For Hf3Nb2N5 (R-3m), the aim was to find the pressure at which the mean nearest-neighbour distance came to 2.197 Å, to within 0.003 Å. This was done by calculations with PBEsol, using VASP 6.6.1. Only the settings 0, 3, 6 and 12 GPa were open to calculation.

The search began at 0 GPa, where the value came out at 2.219 Å. Because pressure usually brings the atoms closer together, and the value up to this point was too high, 6 GPa was taken as the next setting. It yielded 2.205 Å.

A linear estimate from the last two runs placed the target near 9.4 GPa. The run was made at the nearest available setting, 12 GPa, and gave 2.192 Å. The results for 6 GPa and 12 GPa, two neighbouring settings, bracketed the target of 2.197 Å without either lying within the tolerance, so no setting was found. The closest result, 2.192 Å, came from 12 GPa. A linear estimate put the crossing at about 9.7 GPa.